Sought among 10 crystals that contain niobium: a Fermi velocity of 5.766 ×10⁵ m/s, within 0.200 ×10⁵ m/s. Candidates are calculated one at a time with r2SCAN+D3(BJ) in the unnamed plane-wave code.

The volume per atom of the candidates, from earlier calculations:

| candidate | volume per atom (Å³) |
|---|---|
| NbAl2 (P6/mmm) | 15.92 |
| TaNb (Cmmm) | 17.76 |
| TiNbCN (P4/mmm) | 10.33 |
| NbO2 (R3m) | 12.26 |
| NbP2 (P6/mmm) | 14.46 |
| NbRh (P4/mmm) | 15.41 |
| TaNbC2 (P4/mmm) | 11.07 |
| TiNbAsC (P4/mmm) | 14.03 |
| NbS2 (R3m) | 19.44 |
| NbAlRhRu (P4mm) | 14.35 |

Among crystals that contain niobium, those with a larger volume per atom have mostly had a lower Fermi velocity in earlier results, which guides the search.

First candidate: NbAl2, 4.433 ×10⁵ m/s. Since the result falls short, the next pick has a smaller volume per atom: TiNbAsC at 14.03 Å³, yielding 5.674 ×10⁵ m/s. Close enough to 5.766 ×10⁵ m/s, so this is the crystal sought.